Searching crystals that contain copper for a given transverse speed of sound

Which of these 12 crystals that contain copper has a transverse speed of sound of 1.522 km/s, within 0.030 km/s? We'll check them one by one, using PET-OMat-S in UPET. For each candidate we already know the mean atomic mass. Here it is:

```
candidate,mean atomic mass (u)
TaAl10Cu (R-3),43
CoCuAu2 (C2/m),129
Ti2Al2Cu (R3m),43
Al3CuPt (P3m1),68
CuGeTeSe (P4/mmm),86
Al6Cu2Ru (P-3m1),43
CoCu3 (Cu3Au type),62
Sc2V2CoCu (P4/mmm),52
Cu3Ir (Cu3Au type),96
BaGa3Cu (I4mm),82
CoCu2RhIr2 (Pmm2),112
CuIr (P4/mmm),128
```

In crystals that contain copper, earlier results link the two the other way round. A higher mean atomic mass mostly means a lower transverse speed of sound. We let that steer the choice. The first run is CuIr, and it gives 2.036 km/s. The value is too high, so we move to a higher mean atomic mass. We take CoCuAu2 (129 u) and get 1.514 km/s. That matches 1.522 km/s. This is the one. It took two runs.